Tuning the in-plane stress of Al3InAs4 (R3m) by biaxial strain in the (0001) plane

At which biaxial strain in the (0001) plane does the in-plane stress of Al3InAs4 (R3m) reach -1.08 GPa, within 0.20 GPa? Calculations with PBE in VASP answer this. The available settings are limited to -1.6, -0.8, +0.8 and +1.6 %.

The run at -1.6 % comes first and gives -2.32 GPa. So far the value was too low. The next setting, +0.8 %, lies on the side indicated by the fact that more stretching needs more tensile stress. Its result was 1.07 GPa. A linear estimate from the last two results puts the target near -0.72 %. The closest setting is -0.8 %, which gives -1.13 GPa. The target of -1.08 GPa is met within the tolerance, and the search is complete.